Searching crystals that contain gallium for a given minimum direct gap

Among 16 crystals that contain gallium, one with a minimum direct gap of 1.58 eV is sought, within 0.10 eV. The minimum direct gap comes from WC runs in FLEUR, one candidate after the other. All geometries come from an earlier relaxation with PBEsol.

The table lists the known mean atomic mass for each candidate.

```
candidate    structure  mean atomic mass (u)
AlGaBAs3          P3m1                    55
La2AlGaO6       P4/mmm                    47
NaGaS2          I4/mcm                    39
YGa2InN4           R3m                    50
YScGaN3           Imm2                    41
GaN        zinc blende                    42
Al3GaO6             R3                    25
ScGaN2           P-4m2                    36
ScGaN2             R3m                    36
Ga2InP3           P3m1                    58
Ga3AlAs4          Pmm2                    67
Al2GaInO6           R3                    33
Al2GaSb3          P3m1                    81
Al2Ga2PN3           Pm                    33
YGa2N3            Immm                    45
GaInP2             R3m                    62
```

In earlier results for crystals that contain gallium, mean atomic mass and minimum direct gap mostly move in opposite directions. A candidate with a higher mean atomic mass is therefore expected to have a smaller minimum direct gap.

First: Al3GaO6. Result: 4.86 eV.

The last result is too high. A higher mean atomic mass points to GaInP2 (62 u), which gives 0.63 eV.

A linear estimate from the last two results gives a mean atomic mass of about 54 u. The closest remaining candidate is AlGaBAs3, with 55 u. It gives 0.22 eV.

AlGaBAs3 goes against the rule of thumb: its result lies further from the target. The mean atomic mass alone does not decide. The search goes on. Since the value is too low, YScGaN3 is tried next for its lower mean atomic mass of 41 u. It gives 1.57 eV.

The result lies within the tolerance, so this is the crystal being sought.